## Search over share of Ge replaced by Al for the density of TiSiGe (Fdd2)

The aim is the share of Ge replaced by Al at which TiSiGe (Fdd2) has a density of 4.7 g/cm³, within 0.1 g/cm³. Runs with PBEsol in VASP 6.6.1 are used to find it. Runs are available only at 0, 25, 50, 75 and 100 %.

A first calculation at 75 % yields 4.2 g/cm³. The value is below the target. To find the direction, a second run is made at 100 %, giving 3.8 g/cm³. A linear estimate from the last two results puts the target near 44 %. The closest setting is 50 %, which gives 4.7 g/cm³. This meets the target of 4.7 g/cm³ within the tolerance, and the search stops after three runs.